The question addressed was at which pressure the lattice parameter c of InAg3O2 (Cmme) attains 7.64 Å, within 0.08 Å. It was answered by PBEsol calculations performed with the unnamed code. The accessible settings are restricted to 0, 2, 4, 6 and 8 GPa, and no runs are possible at any other value.

The search was started at 0 GPa. The result was 8.79 Å. So far the result is too high. It is known that pressure usually shortens the lattice parameters. Accordingly, 4 GPa is chosen as the next setting, and 7.59 Å is obtained. The tolerance is met, and the search is concluded with two runs in total. By interpolation between the runs, exactly 7.64 Å would be reached at about 3.83 GPa.